Among 9 crystals that contain titanium, we look for a volume per atom of 15.75 Å³, within 0.20 Å³, by computing one candidate at a time with PBE in the unnamed plane-wave code. We list the known mean atomic mass of the candidates below.

| candidate | mean atomic mass (u) |
|---|---|
| TiMnO3 (R-3) | 30.2 |
| Hf4TiTa3Si8 (Pmm2) | 95.6 |
| TiSiN2O (P2_1) | 24.0 |
| ZrTiSi4 (F222) | 41.9 |
| LuYTi2O6 (P4/mmm) | 45.6 |
| Ti2Ta2Si3Ge (Pmm2) | 76.8 |
| KLaTi2O6 (Fm-3m) | 37.0 |
| Ti3NbSi2Ge2 (Pm) | 54.7 |
| ZrTiO4 (P4/mmm) | 33.8 |

In earlier results for crystals that contain titanium, crystals with a higher mean atomic mass mostly show a larger volume per atom. The search relies on this trend. The first candidate is TiSiN2O, whose volume per atom comes out at 14.38 Å³. A higher mean atomic mass should raise the result, so we calculate KLaTi2O6, with 37.0 u, and find 12.13 Å³. Against expectation, the result for KLaTi2O6 is further from the target, so the mean atomic mass gives only partial guidance. We keep searching. To bring the value up, we move to Ti2Ta2Si3Ge, which has a higher mean atomic mass (76.8 u). Its result is 15.61 Å³. This crystal is therefore the one we look for, and the search ends.